The target is a density of 3.280 g/cm³ for AlN (wurtzite), with a tolerance of 0.005 g/cm³. The setting varied is the pressure. Each run uses PBEsol in GPAW. Runs were possible only at the settings 0, 1.5, 3, 4.5 and 6 GPa.

At 1.5 GPa, the calculation yields 3.254 g/cm³. The result so far is too low. It is known that pressure raises the density. The next run therefore uses 4.5 GPa. It gives 3.300 g/cm³.

Fitting a straight line to the last two runs points to about 3.2 GPa. We take 3 GPa as the nearest option. The result is 3.277 g/cm³. This value meets the target of 3.280 g/cm³ within the tolerance. The search is complete.

All runs are collected in the following table. They appear in the order in which they were carried out.

```
pressure (GPa),density (g/cm³)
1.5,3.254
4.5,3.300
3,3.277
```